One candidate at a time, optB88-vdW calculations in CP2K give the density of 12 crystals of space group P4/mmm that contain carbon, with the aim of reaching 10.43 g/cm³ within 0.20 g/cm³. The table below gives the known mean atomic mass of each candidate.

\begin{tabular}{lr}
\hline
candidate & mean atomic mass (u) \\
\hline
TaMoC2 & 75 \\
HfTiC2 & 63 \\
TaNbC2 & 74 \\
Sc2CN & 29 \\
Ti2TaNbC4 & 52 \\
TiTaC2 & 63 \\
TaVC2 & 64 \\
HfTiCN & 63 \\
HfWCN & 97 \\
Nb2CN & 53 \\
HfTaC2 & 96 \\
Hf2TaNbC4 & 85 \\
\hline
\end{tabular}

For crystals of space group P4/mmm that contain carbon, earlier results indicate that the mean atomic mass and the density tend to rise together: a higher mean atomic mass mostly means a higher density. The choice of candidates follows this.

The first candidate is TaNbC2, and its density comes out as 10.94 g/cm³. The result is too high. Turning to a lower mean atomic mass, the next candidate is TaVC2 (64 u), which gives 10.35 g/cm³. This is the crystal sought, since its result meets the target of 10.43 g/cm³.